**Si5Ge4Sn (R3m): setting strain normal to the plane by biaxial strain in the (0001) plane**

At which biaxial strain in the (0001) plane does Si5Ge4Sn (R3m) reach a strain normal to the plane of −0.286 %, within 0.070 %? Runs with PBE in VASP answer this. Only -1.6, -0.8, +0.8 and +1.6 % are open for calculation.

The starting run, at +1.6 %, yields −0.586 %. Current result: too low. Because a crystal that is stretched in a plane usually gets thinner across it, +0.8 % is the setting to try next. The run gives −0.305 %. That meets the target of −0.286 % within tolerance. Search closed after two runs.